**Search over biaxial strain in the (100) plane for a target strain normal to the plane in Ti2SeS (Imm2)**

We run the unnamed code with PBE at several values of the biaxial strain in the (100) plane until the strain normal to the plane of Ti2SeS (Imm2) lies within 0.10 % of 0.59 %. We restrict the calculations to the settings -1.5, -0.75, +0.75 and +1.5 %, since the setup admits no others.

We begin with a run at -1.5 %. It gives 1.23 %. So far the value is too high. We know that a crystal that is stretched in a plane usually gets thinner across it. The next run therefore uses -0.75 % and returns 0.59 %. The result meets the target of 0.59 % within the tolerance, so the search stops here.